### Dependence of the minimum direct gap of Zn4CdSe4S (Imm2) on shear strain between [001] and [100]

This section locates, by GLLB-SC calculations in GPAW, the shear strain between [001] and [100] for which the minimum direct gap of Zn4CdSe4S (Imm2) equals 2.150 eV within 0.006 eV. Prior to these calculations, the structures were relaxed with r2SCAN. Calculations are available only at 0, +1.2, +2.4 and +3.6 %.

We begin at 0 %, which gives 2.223 eV. Because the first run, at the end of the range, produced a value above the target, the search continued on the only side left. The run at +2.4 % gave 2.146 eV. The result meets the target of 2.150 eV within the tolerance, ending the search after two runs. An interpolation between the runs puts the setting for exactly 2.150 eV at about +2.28 %.